## Fermi velocity across crystals that contain lead: locating a target value

The question is which of 12 crystals that contain lead has a Fermi velocity of 10.26 ×10⁵ m/s, within 0.30 ×10⁵ m/s. The Fermi velocity is calculated with LDA in Quantum ESPRESSO 7.5, one candidate at a time. The following table collects the mean nearest-neighbour distance of each candidate from earlier calculations.

```
candidate,structure,mean nearest-neighbour distance (Å)
InCuPb2,P4/mmm,3.146
Li2CdPb,Heusler,2.861
GePbC2,P3m1,2.026
LiPb,CsCl type,2.991
TaNi2Pb,Heusler,2.659
Al2Pb,antifluorite,2.921
SnPbBi2,R3m,3.131
Hg2Pb,P6/mmm,3.036
GePb,R-3m,2.682
CdCu2Pb,Heusler,2.793
CdAg2Pb,Heusler,2.955
SiGePb2,R3m,2.544
```

For crystals that contain lead, earlier results link a larger mean nearest-neighbour distance with a higher Fermi velocity in most cases, which indicates where to look next. First, TaNi2Pb is calculated, giving a Fermi velocity of 4.72 ×10⁵ m/s. A value that is too low calls for a larger mean nearest-neighbour distance, so InCuPb2, whose mean nearest-neighbour distance is 3.146 Å, is calculated next, giving 10.03 ×10⁵ m/s. With this result the crystal sought is found, and no further candidates are examined.